### Screening crystals that contain iridium by maximum atomic spin moment

We search among 11 crystals that contain iridium for one with a maximum atomic spin moment of 2.81 μB within 0.20 μB, computing one candidate after the other with PBE+U in VASP.

From earlier calculations we already know the volume per atom of every candidate. The table collects these values.

| candidate | volume per atom (Å³) |
|---|---|
| Gd2Ir3Pb5 (Cmc2_1) | 23.7 |
| GdIr4Ge12 (Im-3) | 19.3 |
| Cr4Ir2O9F2 (C2/m) | 12.2 |
| EuIn2IrSn2 (Cmcm) | 24.7 |
| NiIrO4 (Cmmm) | 10.8 |
| Ba3Mn2IrO9 (R-3m) | 14.2 |
| La3Gd2Ir2 (C2/c) | 29.5 |
| Co2IrMoO8 (C2/m) | 12.7 |
| Ba2MnIrO6 (I4/mmm) | 14.1 |
| EuGa2Ir3 (P6/mmm) | 18.0 |
| Gd3In5Ir6 (Immm) | 20.9 |

To choose candidates, we use a trend from earlier results: among crystals that contain iridium, a larger volume per atom mostly comes with a larger maximum atomic spin moment.

First we compute Ba3Mn2IrO9 and find a maximum atomic spin moment of 3.72 μB.

Too high, so we turn to a smaller volume per atom and pick Cr4Ir2O9F2 (12.2 Å³). The result is 2.85 μB.

That matches the target 2.81 μB within the tolerance, and the search stops at this crystal after two runs.